Lattice parameter a of Sr3Hf2O7 (I4/mmm) as a function of pressure

The search described here concerns the pressure at which the lattice parameter a of Sr3Hf2O7 (I4/mmm) attains 4.038 Å, allowing a deviation of 0.002 Å. It relies on calculations with PBEsol, run in VASP 6.6.1. Results can be obtained at 0, 1.5, 3, 4.5 and 6 GPa, and at no other settings.

An initial calculation at 0 GPa yields 4.086 Å. It is known that pressure usually shortens the lattice parameters. As the value at this stage is too high, the search proceeds to 3 GPa, which gives 4.061 Å. The last two runs, joined by a straight line, indicate the target at roughly 5.8 GPa. The closest setting that can be used is 6 GPa, where the result is 4.037 Å. The result is therefore close enough to the target of 4.038 Å, and the search ends after three runs.